### Which of the films with (001) faces has the wanted ionisation energy

We look for a crystal among 9 films with (001) faces with an ionisation energy of 3.76 eV. A deviation of up to 0.07 eV is accepted. Each candidate is calculated separately with CP2K at the rev-vdW-DF2 level.

Earlier calculations cover the band gap of each candidate. The values are collected in this table.

| candidate | crystal structure | film | band gap (eV) |
|---|---|---|---|
| PbSnS2(001) | – | 12 Å, Sn at the surface | 1.2 |
| Rb2CaH3F(001) | – | 15 Å, F at the surface | 2.8 |
| Rb2CaH3Br(001) | – | 15 Å, Br at the surface | 3.7 |
| Rb2CaH4(001) | – | 15 Å, H at the surface | 3.2 |
| Rb2CaH3Cl(001) | – | 15 Å, Cl at the surface | 3.6 |
| Sr2PdO3(001) | Immm | 12.7 Å | 0.3 |
| Sn2SeS(001) | – | 12 Å, S at the surface | 0.8 |
| ScN(001) | rock salt | 6.8 Å | 0.2 |
| PbS(001) | – | 12 Å, Pb at the surface | 1.3 |

In earlier results for films with (001) faces, candidates whose band gap is larger mostly have an ionisation energy that is higher. We rely on this when choosing. For Rb2CaH4(001), the first candidate, we get 4.09 eV. This is too high. So we pick a crystal with a smaller band gap: Rb2CaH3F(001), at 2.8 eV. It gives 3.76 eV. This is the crystal the search was after. It took two runs to find it.